### Search over pressure for a target volume per atom of In2Au (antifluorite)

At which pressure does the volume per atom of In2Au (antifluorite) reach 21.758 Å³, within 0.100 Å³? This is determined by calculations with WC in SIESTA. Runs are possible only at the following settings: 0, 2, 4 and 8 GPa.

Starting at 0 GPa, a value of 23.745 Å³ is found. Because pressure lowers the volume per atom, and the value obtained so far is too high, the search was moved to 4 GPa. This run gave 22.598 Å³. The linear estimate is about 6.9 GPa. Nearest setting: 8 GPa. Result: 21.756 Å³. This falls within the tolerance, so no further settings were tried.